This search looks for the biaxial strain in the (0001) plane that gives W2MoO9 (P-3m1) a density of 6.16 g/cm³ ± 0.01 g/cm³. The runs are made with PBEsol in VASP 6.6.1. The available settings are limited to -0.75, 0, +0.75 and +1.5 %.

The first run, at 0 %, gives 6.12 g/cm³.

So far the value is too low. It is known that stretching a crystal usually lowers its density. This points to -0.75 % as the next setting. The result is 6.16 g/cm³.

This matches the target of 6.16 g/cm³ within the tolerance. The search stops here.